**Dependence of the minimum optical phonon frequency of Co (hcp) on pressure**

Calculations with PET-OMat-S in UPET 0.3.1 are used to find the pressure at which Co (hcp) has a minimum optical phonon frequency of 219.81 cm⁻¹, within 3.00 cm⁻¹. Calculations can be carried out at 0, 5, 10, 15 and 20 GPa and at no other settings.

A first run is made at 0 GPa and gives 153.94 cm⁻¹. 10 GPa was chosen next and gave 218.34 cm⁻¹. It was selected because the first run, made at an extreme setting, gave a value that was too low, which leaves only the settings on one side. This lies within the tolerance of the target, and the search is stopped here.